Among 10 crystals that contain titanium, which one comes to a formation energy of −0.836 eV/atom, within 0.100 eV/atom? To find out, PBEsol calculations are run in the unnamed code, one crystal at a time.

The table below collects the volume per atom for every candidate, as found in earlier calculations.

| candidate | structure | volume per atom (Å³) |
|---|---|---|
| TiAlCoPt | P4mm | 13.56 |
| TiAl3 | P6_3/mmc | 15.50 |
| Ti2V | Cmcm | 15.36 |
| HfTiCO | P4/mmm | 10.75 |
| HfTiPd6 | P4/mmm | 14.97 |
| TiPdSi | P-62m | 14.50 |
| Ba3Ti2SnO9 | Cmm2 | 13.14 |
| TiVO4 | Pnc2 | 9.83 |
| La2TiMnO6 | Fm-3m | 11.30 |
| Zr2Ti3MoN6 | Cm | 10.25 |

The choice is guided by a trend seen earlier for crystals that contain titanium. Those with a larger volume per atom mostly show a higher formation energy.

Candidate 1 is La2TiMnO6. The calculation gives −2.993 eV/atom. Too low, so a larger volume per atom is wanted next. TiAl3, with 15.50 Å³, gives −0.332 eV/atom. A linear estimate through the last two points gives a volume per atom of about 14.70 Å³. The remaining crystal closest to that is TiPdSi, at 14.50 Å³. It comes out at −0.891 eV/atom. So this crystal meets the target −0.836 eV/atom, and no further candidates need to be checked.